**The pressure at which ZnSnO2 (P4mm) reaches a chosen lattice parameter a**

The question is which pressure gives ZnSnO2 (P4mm) a lattice parameter a of 3.869 Å, to within 0.002 Å, and it is answered by PBE+D3(BJ) calculations in VASP. Here the available settings are 0, 2, 4 and 6 GPa, and results exist for no others.

The first run, at 0 GPa, gives 3.888 Å. We know that pressure usually shortens the lattice parameters. With the value so far too high, this tells us to continue with 4 GPa, and that run yields 3.851 Å. Taking the last two runs as points on a straight line puts the target at roughly 2.1 GPa. Running at 2 GPa, as near to that as the settings allow, gives 3.868 Å. Since this lies within the tolerance of the target value, we stop here, having made three runs in total.